The task is to find, among 9 crystals that contain selenium, a crystal with a band gap of 1.44 eV, within 0.10 eV. The band gap is computed for one candidate after another, using G0W0@HSE06 in VASP 6.6.1. All crystal structures had been optimized with r2SCAN+D3(BJ) before the calculations.

The mean atomic mass of each candidate is already known. It is listed below.

\begin{tabular}{lr}
\hline
candidate & mean atomic mass (u) \\
\hline
Se2C (rutile) & 56.65 \\
Al2TeSe (P3m1) & 65.13 \\
SeO2 (Aea2) & 36.99 \\
SeC2S2N2 (Pnma) & 27.88 \\
SnSe2 (CdI2 type) & 92.22 \\
MoSe2 (P6\_3/mmc) & 84.63 \\
In2TeSe (P3m1) & 109.05 \\
In2TeSe (P-3m1) & 109.05 \\
Ga2TeSe (P3m1) & 86.50 \\
\hline
\end{tabular}

For crystals that contain selenium, earlier results link the mean atomic mass to the band gap. A higher mean atomic mass mostly comes with a smaller band gap. The search follows this trend.

First we take Ga2TeSe. Its band gap is 1.66 eV. The last result lies above the target. We pick SnSe2, since its mean atomic mass of 92.22 u is higher. Its result is 1.50 eV. This is within the tolerance. So this crystal is the one we were looking for.